Selection of a crystal by surface energy from films with (10-10) faces that contain palladium

To identify which of 11 films with (10-10) faces that contain palladium reaches a surface energy of 1.70 J/m², within 0.04 J/m², the candidates are calculated in turn with PET-OMat-S in UPET. The candidates are listed below together with their mean nearest-neighbour distance, taken from earlier calculations.

```
candidate       crystal structure    film  mean nearest-neighbour distance (Å)
NiPd5(10-10)                P-3m1   9.6 Å                                 2.63
TiPdGe(10-10)               P-62m   9.6 Å                                 2.56
AuPdSn2(10-10)              P-3m1  10.8 Å                                 2.75
NiPd(10-10)                  R-3m   5.4 Å                                 2.51
PdPtSi(10-10)               P-62m  11.2 Å                                 2.43
Pd(10-10)                     hcp   4.8 Å                                 2.69
NiPdSi(10-10)               P-62m  15.9 Å                                 2.36
NiPdBi2(10-10)              P-3m1   7.4 Å                                 2.68
CoPd(10-10)                  R-3m   6.1 Å                                 2.48
PdTe(10-10)             NiAs type  14.4 Å                                 2.78
FePd(10-10)             NiAs type   6.9 Å                                 2.58
```

The choice is guided by earlier results for films with (10-10) faces that contain palladium, in which those with a larger mean nearest-neighbour distance mostly have a lower surface energy. A surface energy of 0.55 J/m² is obtained for the first candidate, AuPdSn2(10-10). Too low a value is obtained, so the search moves to a smaller mean nearest-neighbour distance. For PdPtSi(10-10), with 2.43 Å, the result is 1.50 J/m². A straight line through the last two results places the target at a mean nearest-neighbour distance of about 2.36 Å. Of the remaining candidates, NiPdSi(10-10) comes nearest (2.36 Å) and gives 1.67 J/m². This crystal matches the target of 1.70 J/m², and the search is stopped.